# Screening crystals of space group Pm for a chosen minimum direct gap

In this example we search 11 crystals of space group Pm for a minimum direct gap of 1.3 eV, allowing 0.1 eV, and we calculate the minimum direct gap of one candidate at a time with LDA in CP2K. The following table summarises the volume per atom for all candidates, as obtained in earlier calculations.

| candidate | volume per atom (Å³) |
|---|---|
| MgZnO2 | 11.643 |
| Bi3SbTe3Se3 | 29.654 |
| Al4Te2SeS | 26.259 |
| Al2Ga2SbP3 | 21.672 |
| CdHg3O4 | 14.801 |
| Sb4Se3S3 | 24.748 |
| AlGa2InSb4 | 29.312 |
| Y2GaInN4 | 15.180 |
| AlGa3As2P2 | 20.959 |
| Ga8Se7S | 23.306 |
| In8Se7S | 27.814 |

For crystals of space group Pm, earlier results suggest that the volume per atom and the minimum direct gap tend to move in opposite directions: a larger volume per atom mostly comes with a smaller minimum direct gap. This helps us choose among the candidates. The search opens with Sb4Se3S3, whose calculated minimum direct gap is 0.9 eV. As the last result is too low, we pick AlGa3As2P2, whose volume per atom of 20.959 Å³ is smaller, and find 1.3 eV. This crystal thus meets the target of 1.3 eV within the tolerance, and the search is complete after two runs.